The target is a transverse speed of sound of 2.68 km/s for SrO (rock salt), within 0.05 km/s, and the setting to be found is the share of O replaced by Se. All runs use PBEsol in VASP 6.6.1. Only the settings 0, 25, 50, 75 and 100 % can be used for the calculations.

A first run at 100 % gives 2.51 km/s. The starting setting sat at the edge of what is available, and the value it produced is too low. That leaves only settings on one side. Running 50 % next gives 2.86 km/s. A linear estimate from the last two runs puts the target at about 76 %. We run the nearest available setting, 75 %, and get 2.67 km/s. With this result inside the tolerance, the search for 2.68 km/s is complete after three runs.